This part of the data set asks at which biaxial strain in the (010) plane the minimum direct gap of Ta2O5 (C2/c) reaches 3.55 eV, within 0.01 eV. The answer comes from calculations with r2SCAN+rVV10 in VASP. The calculations use structures that had first been relaxed with r2SCAN. The data set contains runs for 0, +0.75, +1.5 and +2.25 %, and for no other settings.

The first setting tried is +1.5 %, and the result is 3.63 eV. That is too high, but one result alone does not tell which way to move. So the next run is at +0.75 %, which gives 3.71 eV. A linear estimate from the last two runs gives about +2.25 %. The next run is therefore at +2.25 %, the nearest available setting, and the result is 3.56 eV. This meets the target of 3.55 eV within the tolerance. The search took three runs in total.